This section determines the biaxial strain in the (001) plane at which the band gap of Ge4TeSeS2 (Pm) reaches 0.71 eV, within 0.01 eV. The question is answered by calculations with LDA in SIESTA. Structural relaxation preceded these calculations and was performed with rev-vdW-DF2. Results can be obtained at -1, 0, +1 and +2 %, and at no other settings.

The search begins at 0 %, where the result is 0.63 eV.

The value falls short of the target, but one run gives no indication of the direction to take. A second run at +1 % gives 0.71 eV.

With this result the target of 0.71 eV is met within the tolerance, and the search is complete.